# Crystals of four elements: looking for a suitable maximum zone-centre phonon frequency without LO shift

I looked for one of 9 crystals of four elements with a maximum zone-centre phonon frequency without LO shift of 612.7 cm⁻¹ within 20.0 cm⁻¹, calculating the candidates one by one with PBEsol in VASP. The table below gives the mean nearest-neighbour distance for each candidate, taken from earlier calculations.

| candidate | structure | mean nearest-neighbour distance (Å) |
|---|---|---|
| ZnSiSbP | I2_12_12_1 | 2.389 |
| GaIn5BiP5 | Pmm2 | 2.544 |
| Sr2CuAuO4 | C2/m | 2.082 |
| K2Al2Sb2O7 | P-3m1 | 1.962 |
| Mg2SiGeN4 | I-4 | 1.855 |
| ScGaAsP | R3m | 2.436 |
| NbW2MoSi8 | Cmmm | 2.612 |
| LiTl2BiCl6 | P4/mmm | 2.723 |
| GaTlSeS | R3m | 2.680 |

Earlier results for crystals of four elements show that those with a larger mean nearest-neighbour distance mostly have a lower maximum zone-centre phonon frequency without LO shift, and I used that to guide the choice.

For LiTl2BiCl6, the first candidate, the maximum zone-centre phonon frequency without LO shift came out as 258.2 cm⁻¹. Since the result is below the target, I picked ScGaAsP, whose mean nearest-neighbour distance is smaller, at 2.436 Å. It came out at 332.7 cm⁻¹. With the result too low, I turned to Sr2CuAuO4, which has a smaller mean nearest-neighbour distance (2.082 Å), and obtained 620.9 cm⁻¹. So this is the crystal in question, and the search ended after three runs.